Calculations with PBE in CP2K are made for one candidate after another, to find which of 13 crystals that contain platinum has a maximum zone-centre phonon frequency without LO shift of 185.4 cm⁻¹ within 8.0 cm⁻¹.

Earlier calculations give the mean nearest-neighbour distance of each candidate, listed below.

```
candidate              mean nearest-neighbour distance (Å)
PtTe (WC type)                                        2.86
LiGaCdPt (F-43m)                                      2.77
Ti2NbPt (Heusler)                                     2.76
Pt2SiGe (Pmc2_1)                                      2.45
ZnPt (NiAs type)                                      2.60
V2PtP2Br2 (C2/m)                                      2.41
YPtSb (half-Heusler)                                  2.87
La2AlPtPb2 (Imm2)                                     2.92
VPt3 (Cu3Au type)                                     2.77
Al2PtRh (P4/mmm)                                      2.63
AgPt3 (Cu3Au type)                                    2.83
CoPtSi (half-Heusler)                                 2.43
SrPtSb (P-6m2)                                        2.93
```

For crystals that contain platinum, previous results indicate that the maximum zone-centre phonon frequency without LO shift is mostly lower where the mean nearest-neighbour distance is larger. Candidates are chosen accordingly.

1. The calculation for LiGaCdPt, the first candidate, gives a maximum zone-centre phonon frequency without LO shift of 308.8 cm⁻¹.
2. As the value is above the target, SrPtSb is tried next, having a larger mean nearest-neighbour distance (2.93 Å). It yields 181.6 cm⁻¹.

With the target at 185.4 cm⁻¹, this result is close enough, and the search concludes with this crystal.